# Selection of a crystal with a chosen mean nearest-neighbour distance from crystals that contain arsenic

Candidates from a set of 11 crystals that contain arsenic are calculated in turn, with optB88-vdW in CP2K, until one has a mean nearest-neighbour distance within 0.02 Å of 2.12 Å.

The candidates and their known mean atomic masses are listed here.

| candidate | mean atomic mass (u) |
|---|---|
| Ga4AsPN2 (P2_1) | 51.60 |
| In2AsP (Ima2) | 83.88 |
| GaIn5As5N (P3m1) | 86.04 |
| Ga2B3As5 (R3m) | 54.65 |
| AlGa3As2P2 (Pm) | 55.99 |
| TaInAs2Cl2 (Pm) | 86.09 |
| GaAlAs2 (P-4m2) | 61.64 |
| AuAsF4 (Cmmm) | 57.98 |
| GaIn5SbAs5 (P3m1) | 95.02 |
| Zn2SiGeAs4 (I-4) | 66.40 |
| Al3Ga2InAs6 (P3m1) | 65.40 |

Earlier results for crystals that contain arsenic show that those with a higher mean atomic mass mostly have a larger mean nearest-neighbour distance. This guides the choice.

1. For the first candidate, GaIn5As5N, the calculated mean nearest-neighbour distance is 2.54 Å.
2. A value above the target calls for a lower mean atomic mass. The choice is Ga2B3As5, whose mean atomic mass is 54.65 u, and its result is 2.17 Å.
3. Since the value is too high, the search moves to a lower mean atomic mass. Ga4AsPN2, with 51.60 u, gives 2.11 Å.

The target was 2.12 Å. This crystal meets it within the tolerance, so the search stops here.